Which pressure gives Ba2ZnMoO6 (Fm-3m) a lattice parameter a of 7.99 Å, within 0.01 Å, is the question here, and calculations with PBEsol in the unnamed code settle it. We restrict the runs to 0, 4, 8, 12 and 16 GPa, and no intermediate settings are computed.

The search starts at 0 GPa, where the result is 8.06 Å.

The search now has a value that is too high. Because pressure usually shortens the lattice parameters, it turns to 8 GPa, and this run produces 7.93 Å.

A straight line through the last two runs reaches the target at about 4.3 GPa. The nearest available setting is 4 GPa, and it gives 7.99 Å.

With this result inside the tolerance, the search concludes.